Selecting among crystals of two elements by their density

Using PBEsol in Quantum ESPRESSO, we went through 11 crystals of two elements one candidate at a time, looking for one with a density of 1.65 g/cm³, within 0.40 g/cm³. The mean atomic mass is already known for every candidate and is listed below.

```
candidate	mean atomic mass (u)
NiBi (NiAs type)	133.84
Li3N (P6_3/mmc)	8.71
Si2Sn (antifluorite)	58.29
LaAu2 (P6/mmm)	177.62
SiO2 (Imma)	20.03
P2O5 (Fdd2)	20.28
NaF (P6_3/mmc)	20.99
CaF2 (Pmc2_1)	26.02
Cd3N (P-6m2)	87.81
InNi3 (I4/mmm)	72.72
NaBr (Cmcm)	51.45
```

We are guided by earlier results for crystals of two elements, in which a higher mean atomic mass mostly came with a higher density. For NaBr, the first candidate, we obtain 3.11 g/cm³. Since the value is too high, the next candidate should have a lower mean atomic mass. We chose CaF2, with 26.02 u, and found 3.10 g/cm³. The value lies above the target, so we move to Li3N, whose lower mean atomic mass of 8.71 u should help. It gives 1.72 g/cm³. That result lies within the tolerance, which makes this crystal the one sought. The search took three runs in total.